An effective electron mass of 0.18 mₑ, within 0.02 mₑ, is sought among 11 crystals that contain indium. Candidates are calculated one after another with r2SCAN in VASP. The geometries come from an earlier relaxation with PBEsol.

The following table shows the minimum direct gap for each candidate, taken from earlier calculations.

```
candidate          minimum direct gap (eV)
Sc2InBN4 (P2/m)                        1.6
Y2ScInN4 (R3m)                         1.9
Lu2GaInO6 (R3)                         3.2
AlIn2BN4 (Cm)                          1.0
Al5InP6 (P3m1)                         2.2
ScInO3 (C2/m)                          3.6
NbInO4 (Cmmm)                          2.5
Ga3In2P5 (R3m)                         1.2
ScInCdO4 (R3m)                         1.7
Na2ScInF6 (Fm-3m)                      2.7
AlGaIn3N5 (Cm)                         1.2
```

Earlier results for crystals that contain indium show that those with a larger minimum direct gap mostly have a larger effective electron mass. This trend guided the choice of candidates.

Y2ScInN4 is calculated first. Its effective electron mass comes out as 0.40 mₑ. This lies above the target. A smaller minimum direct gap is needed. Ga3In2P5 has 1.2 eV and gives 0.17 mₑ. This crystal is therefore the one sought.